The aim is to identify one of 8 crystals of four elements with a band gap of 1.522 eV, accurate to 0.070 eV, and PBEsol calculations in GPAW are carried out candidate by candidate. The structures had been optimised beforehand with PBE, a different method from that of the present calculations.

Listed below is the known mean atomic mass of each candidate crystal.

```
candidate   structure  mean atomic mass (u)
Ca2TaBiO6        Pmm2                    57
Li2NbBiO6          R3                    41
HgPb2Te2Se      P-3m1                   158
CdHgTeS           R3m                   118
Na2PbPN        P4/mmm                    60
Sr2ZrSnO6        C2/m                    48
AlGaFe4Co6     I4/mmm                    56
K2TaNbO6         P4mm                    45
```

Among crystals of four elements, earlier results indicate that a higher mean atomic mass mostly goes together with a smaller band gap, which served as a guide in selecting the next candidate.

The search starts with AlGaFe4Co6, for which the calculation gives 0.000 eV.

Since the target is undershot, the next candidate is Li2NbBiO6, whose mean atomic mass is lower at 41 u, and it returns 1.489 eV.

This crystal is therefore the one that was sought, and the search ended there.